Let's find, for Zr (hcp), the biaxial strain in the (0001) plane at which the volume per atom is 22.443 Å³, allowing 0.040 Å³ either way. The calculations are done with ADP in LAMMPS 22 Jul 2025. The runs available to us cover -3.6, -2.4, -1.2 and 0 %, and nothing in between.

Starting with 0 %, the result is 23.149 Å³. With the value too high, and given that stretching a crystal usually gives it more volume, the next setting to try is -2.4 %. It gives 22.826 Å³.

The last step helped, but only partly, so we push on to -3.6 % and get 22.428 Å³. That is within the tolerance, so we stop. Between the runs, an interpolation puts exactly 22.443 Å³ at about -3.55 %.